At which strain along [001] under uniaxial stress does the volume per atom of TiO2 (C2/m) come to 12.29 Å³, within 0.01 Å³? Calculations with CHGNet 0.3.0 in the chgnet package are used to answer this. Only the following settings can be computed: 0, +1.2, +2.4 and +3.6 %.

The search begins at 0 %, which gives 12.24 Å³.

The value so far is too low. Since stretching a crystal usually gives it more volume, the next setting is +2.4 %, which gives 12.33 Å³.

The last two runs define a straight line that meets the target at about +1.3 %. Running at the nearest available setting, +1.2 %, gives 12.29 Å³.

This meets the target within the tolerance. The search ends after three runs.